This search concerns WMoN2 (P-3m1) and its volume per atom. The target is 10.076 Å³, with a tolerance of 0.020 Å³. The setting to vary is the biaxial strain in the (10-10) plane, and the runs use MACE-MPA-0 in MACE. Runs can be carried out at -1, 0, +1 and +2 % and at no other settings.

The first setting tried is 0 %. The calculation gives 9.955 Å³.

The current value is too low. From physics, stretching a crystal usually gives it more volume. The search therefore moves to +2 %. This run gives 10.209 Å³.

A straight line through the last two runs reaches the target at about +1.0 %. The nearest available setting is +1 %. It gives 10.078 Å³.

The result falls inside the tolerance. The search is complete.